# Which pressure gives CoGe (C2/m) the right shortest interatomic distance

We want to find the pressure at which CoGe (C2/m) has a shortest interatomic distance of 2.324 Å, give or take 0.001 Å. To get there, we run PBEsol in the unnamed code. The runs are limited to 0, 0.3, 0.7, 1.5, 3, 5 and 7.5 GPa, with nothing in between.

Our first run is at 0 GPa, and it comes out at 2.346 Å. We know that pressure usually brings the atoms closer together. With the current value too high, the sensible next step is 1.5 GPa, and that gives 2.341 Å. If you draw a straight line through the last two points, it reaches the target near 6.60 GPa. So we go to 7.5 GPa, the closest available, and get 2.324 Å. That lands inside the tolerance around the target of 2.324 Å, so we stop.